Goal: find the biaxial strain in the (001) plane at which Si3GeSn2N8 (C2) has a band gap of 1.68 eV, within 0.01 eV. We use PBE calculations in VASP 6.6.1. Values are available at -1.6, -0.8, 0, +0.8 and +1.6 %. Other settings have no entries.

Run 1 is at -0.8 %. The result is 1.74 eV.

Too high. A single run gives no direction, so we try 0 %. The result is 1.69 eV.

This is within the tolerance. The search ends here.